Uniaxial stress of Mg5Co9P7 (P-6) as a function of strain along [0001] under uniaxial stress

At which strain along [0001] under uniaxial stress does the uniaxial stress of Mg5Co9P7 (P-6) come to 3.40 GPa, within 0.30 GPa? Runs with PBEsol in VASP were made to find out. The set of settings was fixed in advance at -2, -1, +1 and +2 %, so runs could be made at these values only.

The run at +1 % came first and gave 1.71 GPa.

The next setting, +2 %, was chosen on the side indicated by the fact that more stretching needs more tensile stress, as the value so far was too low. It gave 3.35 GPa. With this the target was reached within the tolerance. The search took two runs in total.